The question addressed here is which of 13 tin-doped crystals reaches a substitution energy of 0.86 eV, allowing a deviation of 0.20 eV. Candidates were calculated singly with PBEsol in VASP 6.6.1.

The following table lists the distance to the site's neighbours of each candidate, taken from earlier calculations.

| candidate | crystal structure | defect | mean distance to neighbours (Å) |
|---|---|---|---|
| K2BaMgP2O8 | P-3m1 | Sn-doped, cell of 42 atoms | 1.94 |
| LaCuSi | P6_3/mmc | Sn-doped, cell of 24 atoms | 2.58 |
| Al4Ga2As5P | Cm | Sn-doped, cell of 36 atoms | 2.58 |
| TaC | rock salt | Sn-doped, cell of 32 atoms | 2.25 |
| Sc4AlN5 | I4/m | Sn-doped, cell of 30 atoms | 2.21 |
| Nb2InC | P6_3/mmc | Sn-doped, cell of 32 atoms | 3.08 |
| GaAlP2 | R3m | Sn-doped, +4.5% biaxial strain in the (0001) plane, cell of 28 atoms | 2.62 |
| Ga2In4As5P | P3m1 | Sn-doped, cell of 36 atoms | 2.73 |
| Li3Al2 | R-3m | Sn-doped, +1% biaxial strain in the (0001) plane, cell of 35 atoms | 2.99 |
| Ba2ZrHfO6 | P4/mmm | Sn-doped, cell of 40 atoms | 2.08 |
| Al3Sb2As | P3m1 | Sn-doped, cell of 36 atoms | 2.62 |
| Al2Ga3N5 | Cm | Sn-doped, cell of 30 atoms | 2.09 |
| InCuSe2 | I-42d | Sn-doped, cell of 32 atoms | 2.72 |

Within tin-doped crystals, the distance to the site's neighbours and the substitution energy have mostly moved in opposite directions in earlier results, those with a larger distance to the site's neighbours having a lower substitution energy. The next candidate is chosen accordingly.

The search begins with Sn-doped Al4Ga2As5P, which gives 2.15 eV.

To lower the result, a candidate with a larger distance to the site's neighbours is needed. Sn-doped InCuSe2, at 2.72 Å, gives 0.89 eV.

The result falls within the tolerance, so this crystal is the one that was looked for, and the search ends after two runs.